At which strain along [0001] under uniaxial stress does the mean nearest-neighbour distance of CoPd (P3m1) reach 2.5905 Å, within 0.0030 Å? This is answered with PBE calculations in the unnamed code. The accessible settings are limited to -2.4, -1.2, 0, +1.2 and +2.4 %, and no intermediate values can be run.

At 0 %, the first run gives 2.5598 Å. At this stage the value is too low. Given that stretching a crystal usually moves its atoms apart, +1.2 % is the setting to try next, and it gives 2.5750 Å.

From a linear estimate through the last two runs, the target lies near +2.4 %. The run at +2.4 %, the closest available, gives 2.5892 Å. The search is complete, since this value is within the tolerance.